For SnSeS (single layer), we search for the biaxial strain in its plane that gives a band gap of 1.798 eV, with a tolerance of 0.010 eV. The calculations use HSE06 in VASP. Structure relaxation was done beforehand, using PBEsol. Runs can only be done at the following settings: -1.2, 0, +1.2 and +2.4 %.

The first setting is 0 %, which gives 1.717 eV. Too low so far. To see which way the value moves, we try −1.2 % and get 1.632 eV. A straight line through the last two runs reaches the target at about +1.1 %. The nearest setting available is +1.2 %, which gives 1.795 eV. The result lies within the tolerance, which completes the search.